To find a net spin moment per atom of 0.60 μB, within 0.03 μB, among 14 crystals with the half-Heusler structure, I ran PBEsol calculations in GPAW for one candidate after another.

Listed here is the mean nearest-neighbour distance of each candidate, as obtained in earlier calculations.

```
candidate  mean nearest-neighbour distance (Å)
TiTaSi                                  2.6361
PtReSb                                  2.6643
CrNiSb                                  2.5091
AlCoPt                                  2.4934
TiFeSb                                  2.5437
NbCoSb                                  2.5531
CoRuSi                                  2.3577
MgMnBi                                  2.8086
MnIrSb                                  2.6087
VMoSi                                   2.5210
TiCuPt                                  2.4941
NiCuPt                                  2.4062
CoMoSi                                  2.3802
CoNiSi                                  2.2976
```

As a guide, earlier results for crystals with the half-Heusler structure suggest that a larger mean nearest-neighbour distance usually goes with a larger net spin moment per atom, and candidates are chosen on that basis.

For the first candidate, MnIrSb, the net spin moment per atom comes out as 1.00 μB. Since the result is above the target, I chose a crystal with a smaller mean nearest-neighbour distance, namely NiCuPt (2.4062 Å), which gave 0.31 μB. A linear estimate from the last two results points to a mean nearest-neighbour distance near 2.4913 Å. The closest remaining candidate is AlCoPt, at 2.4934 Å, which gives 0.60 μB. This crystal is accordingly the one that was being looked for, and no further candidates need to be examined.